Consider ZrCuSiAs (P4/nmm). Calculations with PBEsol in GPAW 26.7.0 are used to find the thickness of a film with (100) faces at which its work function equals 4.56 eV, to within 0.01 eV. The setting cannot be varied freely here, because results can be obtained at 3.6, 5.5, 7.3 and 9.1 Å and at no other values.

Starting at 3.6 Å, we find 4.76 eV. With the first setting taken from one end of the range, the value it gives is too high, and so the search can only continue in one direction. Moving on to 5.5 Å, we obtain 4.64 eV.

The last step went the right way but not far enough, so we continue further to 7.3 Å. This gives 4.60 eV. We are closer but not yet there, so we continue in the same direction to 9.1 Å, where we find 4.56 eV. That is close enough to 4.56 eV to meet the tolerance, and the search is therefore finished.